# Mean nearest-neighbour distance of TiNbCrN3 (P3m1) as a function of shear strain between [0001] and [11-20]

Target: a mean nearest-neighbour distance of 2.087 Å for TiNbCrN3 (P3m1), within 0.002 Å. Setting varied: shear strain between [0001] and [11-20]. Method: PBEsol in VASP 6.6.1. Values are available at 0, +1.8, +3.6 and +5.4 %. Other settings have no entries.

We start at +1.8 %. This gives 2.074 Å. Too low. A single run gives no direction, so we try 0 %. The result is 2.087 Å. The target is met within the tolerance. The search ends after two runs.